### The ionisation energy of films with (110) faces: locating a target value

Among 10 films with (110) faces, one is to be found whose ionisation energy equals 4.116 eV within a tolerance of 0.100 eV. The candidates are calculated one after another, with LDA in SIESTA.

For each candidate, the mean nearest-neighbour distance has been calculated previously. These values are collected in the table.

```
candidate,crystal structure,film,mean nearest-neighbour distance (Å)
MgF2(110),rutile,13.1 Å,1.943
SnO2(110),–,"7 Å, Sn at the surface",2.016
SrTe(110),–,"9 Å, Sr at the surface",3.176
InCuTe2(110),I-42d,6.5 Å,2.581
Zr2Sn3O10(110),–,"7 Å, Zr at the surface",1.995
Hg3TeS2(110),–,"7 Å, S at the surface",2.622
CaTe(110),rock salt,15.6 Å,3.063
In2SbAs(110),–,"9 Å, As at the surface",2.703
GaSb(110),zinc blende,4.3 Å,2.597
CdS(110),zinc blende,18.5 Å,2.477
```

The selection is guided by earlier results for films with (110) faces, in which a larger mean nearest-neighbour distance mostly accompanies a lower ionisation energy.

The first candidate chosen is InCuTe2(110). Its ionisation energy is calculated as 5.001 eV.

As the result is too high, In2SbAs(110) is taken next, its mean nearest-neighbour distance of 2.703 Å being larger. The calculation gives 4.983 eV.

Since the result exceeds the target, the next candidate should have a larger mean nearest-neighbour distance. CaTe(110) is chosen (3.063 Å), and 4.165 eV is obtained.

The search is concluded here, as this crystal gives the required value.